Which share of Re replaced by Os gives Re (hcp) the wanted volume per atom

At which share of Re replaced by Os does the volume per atom of Re (hcp) reach 13.87 Å³, within 0.03 Å³? We answer this with SG4 calculations in VASP. We can run calculations only at 0, 12.5, 50, 87.5 and 100 %.

The search begins at 87.5 %, with a result of 13.95 Å³. This is too high, and one run does not show which way to move, so the second run goes to 50 %. It gives 14.18 Å³. Reversing the direction, we try 100 % and get 13.88 Å³. With the result inside the tolerance around the target of 13.87 Å³, the search finishes after three runs.